The aim was to find, among 13 crystals that contain ruthenium, a crystal whose density is 14.256 g/cm³ to within 0.300 g/cm³. Each candidate was calculated separately using PBEsol in the unnamed code.

For guidance, the table gives the known mean atomic mass of every candidate.

\begin{tabular}{lr}
\hline
candidate & mean atomic mass (u) \\
\hline
IrRu (P4/nmm) & 146.6 \\
CoRu (CsCl type) & 80.0 \\
AlCuRu (I4mm) & 63.9 \\
NiRu11 (P-6m2) & 97.5 \\
Al3PtRu2 (P4/mmm) & 79.7 \\
AlCuRu2 (Pmm2) & 73.2 \\
NiCu2Ru (I4/mmm) & 71.7 \\
Ti3Ru (Cmcm) & 61.2 \\
Ti2RuC2N (P-3m1) & 39.1 \\
Ta3GaRu2 (P4/mmm) & 135.8 \\
Ti2CuRu (P4mm) & 65.1 \\
Cu3Ru (Cu3Au type) & 72.9 \\
Fe2PtRu (P4/mmm) & 102.0 \\
\hline
\end{tabular}

For crystals that contain ruthenium, previous results indicate that the mean atomic mass and the density tend to rise together: where the mean atomic mass is higher, the density is mostly higher as well. This informs the order of candidates. Starting with NiRu11, the result is 12.345 g/cm³. That is too low, so the next candidate should have a higher mean atomic mass: Fe2PtRu, at 102.0 u. It gave 13.113 g/cm³. The value is too low. Moving to a higher mean atomic mass, the next candidate was Ta3GaRu2, with 135.8 u, and it gave 14.219 g/cm³. At 14.219 g/cm³, Ta3GaRu2 satisfies the target of 14.256 g/cm³, after three runs in total.